**Target longitudinal speed of sound among crystals of three elements**

A longitudinal speed of sound of 3.95 km/s, within 0.20 km/s, is looked for among 14 crystals of three elements. Candidates are calculated singly with PBEsol in the unnamed plane-wave code.

The mean nearest-neighbour distance of each candidate, known from earlier calculations, is listed in the table below.

```
candidate         structure  mean nearest-neighbour distance (Å)
GaCuO2             P6_3/mmc                               1.8781
KGeSb                P6_3mc                               2.9527
KTaO3      cubic perovskite                               2.1571
TaAl6W                 Cmmm                               2.6926
ZrV3C4                Pm-3m                               2.1388
Ge2SnN4                Imma                               1.9609
Ca5MgSe6                 Cm                               2.7103
K4CdP2                 R-3m                               2.8900
TlBiS2             P6_3/mmc                               2.9028
HfTi2C3                Immm                               2.1731
InAuSn2              P4/mmm                               3.1686
In2SbAs                P3m1                               2.6869
ThSbTe               P4/nmm                               3.1816
NbMoSi4              P4/mmm                               2.6261
```

Earlier results for crystals of three elements show that those with a larger mean nearest-neighbour distance mostly have a lower longitudinal speed of sound. This was used to guide the choice of candidates.

The first candidate is K4CdP2, for which 3.61 km/s is obtained. With the result below the target, TaAl6W is calculated next, as its mean nearest-neighbour distance of 2.6926 Å is smaller. This yields 6.21 km/s. With the result above the target, Ca5MgSe6 is calculated next, as its mean nearest-neighbour distance of 2.7103 Å is larger. This yields 3.85 km/s. The target of 3.95 km/s is met within the tolerance, so this crystal is the one that was looked for.